### The elastic constant C12 of crystals of two elements and the search for a target value

For a set of 10 crystals of two elements, the task is to find one with an elastic constant C12 of 47.1 GPa, within 8.0 GPa. Candidates are calculated one by one with SevenNet-0 in SevenNet 0.13.0.

The volume per atom of each candidate is known from earlier calculations and is listed in the table below.

```
candidate,structure,volume per atom (Å³)
VC,rock salt,8.97
Cu7Ir,P-6m2,13.52
VZn3,Cu3Au type,14.08
NiW3,Fm-3m,15.03
GaSb,zinc blende,30.04
Cu4Ag5,I4/mmm,15.35
ScAg,CsCl type,20.45
TaGe,rock salt,17.37
MgZn2,cubic Laves,16.86
MoO3,P4/nmm,14.83
```

For crystals of two elements, earlier results show that a larger volume per atom mostly goes with a lower elastic constant C12, and the choice of candidates followed this trend.

The first calculation, for Cu7Ir, gives 121.1 GPa.

The value lies above the target. The next candidate, TaGe, has a larger volume per atom of 17.37 Å³ and gives 52.4 GPa.

This crystal meets the target within the tolerance, which ended the search after two runs.